Task: find the pressure that brings the band gap of Se (R-3) to 1.52 eV (tolerance 0.04 eV). Method: HSE06+D3, program: VASP 6.6.1. Runs can be carried out at 0, 2, 4, 6 and 8 GPa and at no other setting.

A first calculation at 0 GPa returns 2.42 eV. The first run lies at a limit of the range, and its result is too high. Only one direction is left. The run at 4 GPa gives 1.86 eV. Fitting a straight line to the last two runs gives roughly 6.4 GPa. The closest setting is 6 GPa, where the value is 1.71 eV. From the last two runs, a straight line puts the target near 8.5 GPa. Taking the closest setting, 8 GPa, gives 1.52 eV. The tolerance is met, so no further run is needed.